A sequence of runs with SevenNet-0 in SevenNet is carried out to identify the share of Zn replaced by Cd at which the lattice parameter c of ZnCo2Si (P4/mmm) equals 6.5066 Å within 0.0400 Å. The settings considered here are restricted to 0, 33.3, 66.7 and 100 %.

Starting at 100 %, the calculation gives 6.8345 Å. The first calculation used the setting at one end of the range and gave a value above the target. The search was accordingly restricted to the remaining side, where 33.3 % yielded 6.5330 Å. This lies within the tolerance, and the search was concluded after two runs.